# CoSO4 (Cmcm): setting the volume per atom by biaxial strain in the (100) plane

Goal: find the biaxial strain in the (100) plane at which CoSO4 (Cmcm) has a volume per atom of 11.70 Å³ within 0.04 Å³, using SevenNet-0 calculations in SevenNet. Sampling is restricted to -2.4, -1.2, 0, +1.2 and +2.4 %, with nothing in between.

First run: 0 %, giving 11.53 Å³. So far the result is too low. Because stretching a crystal usually gives it more volume, the search turns to +2.4 %. The run there gives 11.92 Å³. Following a straight line through the last two runs leads to about +1.0 %. At +1.2 %, nearest to that, the result is 11.72 Å³. This falls within the tolerance, so the search for 11.70 Å³ ends with three runs.